The aim is to find, by calculation with vdW-DF-C09 in SIESTA 5.4.2, the biaxial strain in the (001) plane for which the minimum optical phonon frequency of Ba2SnO4 (I4/mmm) equals 98.8 cm⁻¹ within 0.5 cm⁻¹. Calculations are available at -3.6, -2.4, -1.2 and 0 % and at no other settings.

Starting at 0 % gives a value of 94.3 cm⁻¹.

Too low a value from the first run, made at the end of the available range, leaves only one direction open. The next run therefore uses −1.2 % and gives 98.6 cm⁻¹. Since this falls within the tolerance, the search is complete.